Identification of a crystal with a given elastic constant C12 among crystals of space group P3m1 that contain carbon

Among 10 crystals of space group P3m1 that contain carbon, we seek a crystal whose elastic constant C12 equals 121 GPa to within 3 GPa. Candidates are calculated one after the other with SevenNet-l3i5, using SevenNet. Values of the formation energy are available for every candidate from prior calculations. They are given in the table.

| candidate | formation energy (eV/atom) |
|---|---|
| HfSiSnC | 0.4604 |
| VWC | -0.2662 |
| TaWC | -0.2919 |
| TaNbSi3C5 | -0.0785 |
| NbCrSi3C5 | -0.0040 |
| ZrMo3CN3 | -0.5484 |
| Ti2TaMoCN3 | -0.8891 |
| ZrNbC | -0.5777 |
| NbVSi3C5 | -0.0461 |
| NbWC | -0.2525 |

Earlier results for crystals of space group P3m1 that contain carbon show that those with a higher formation energy mostly have a lower elastic constant C12. This guides the choice of the next candidate. Starting with VWC, one obtains 173 GPa. Since the value is too high, the search moves to a higher formation energy and takes NbVSi3C5 (-0.0461 eV/atom), which yields 123 GPa. At 123 GPa, the value for NbVSi3C5 lies within the tolerance, which concludes the search after two runs.